We searched for the pressure at which LuNbO4 (P-4m2) had a density of 8.555 g/cm³, allowing a deviation of 0.040 g/cm³. All runs used PBE in VASP. We restricted ourselves to 0, 5, 10, 15 and 20 GPa, because no calculations could be carried out at any other setting.

As a starting point we chose 0 GPa. The result was 8.126 g/cm³.

At this point the value was too low. We knew that pressure raises the density, so we chose 10 GPa as the next setting, on the side that this pointed to. It gave 8.570 g/cm³.

That result fell within the tolerance of the target, and we ended the search after two runs.